Matching a target maximum atomic spin moment within crystals with the rock-salt structure

We are looking for a crystal among 10 crystals with the rock-salt structure with a maximum atomic spin moment of 3.552 μB, give or take 0.200 μB. Each candidate is calculated in turn with WC in FLEUR. All geometries were relaxed with PBEsol beforehand.

From previous calculations, we already know the density of states near the Fermi level of every candidate. They are listed below.

| candidate | DOS within 0.2 eV of the Fermi level (states/eV per atom) |
|---|---|
| FeTe | 2.259 |
| EuSe | 1.720 |
| GdS | 0.771 |
| GdN | 0.060 |
| GdP | 0.111 |
| PrAs | 6.160 |
| ErAs | 8.028 |
| CrC | 1.095 |
| MnO | 0.527 |
| EuO | 1.396 |

To choose among the candidates, we lean on earlier results for crystals with the rock-salt structure. In those, a higher density of states near the Fermi level mostly came with a smaller maximum atomic spin moment. We start with GdN, which gives 6.951 μB. To bring the value down, we choose a crystal with a higher density of states near the Fermi level, namely FeTe (2.259 states/eV per atom). The result is 2.533 μB. From the last two results, a straight line suggests a density of states near the Fermi level of about 1.752 states/eV per atom. Among the remaining crystals, EuSe with 1.720 states/eV per atom is closest. It gives 6.720 μB. After three runs, the search ends without a hit. The results and the search rule point to a density of states near the Fermi level between 1.720 states/eV per atom and 2.259 states/eV per atom for the crystal we are after, and no candidate left on the list sits there. Closest result: FeTe, with 2.533 μB.